For Ba4P2O (Cmce), the thickness of a film with (110) faces was sought at which the mean nearest-neighbour distance equals 2.7848 Å to within 0.0030 Å, using the unnamed code with PBEsol. Runs can be carried out at 6.5, 9.7, 13 and 16.2 Å and at no other settings.

The search was started at 6.5 Å, where a value of 2.7213 Å was obtained. The first run was made at the extreme end of the available settings, and its result was too low. Only settings on one side therefore remain, and 13 Å was taken next. It gave 2.7743 Å. The change was in the right direction but insufficient, and 16.2 Å was therefore tried next, yielding 2.7834 Å. With this result inside the tolerance, the search was concluded after three runs.

The runs are summarised below in chronological order.

| thickness (Å) | mean nearest-neighbour distance (Å) |
|---|---|
| 6.5 | 2.7213 |
| 13 | 2.7743 |
| 16.2 | 2.7834 |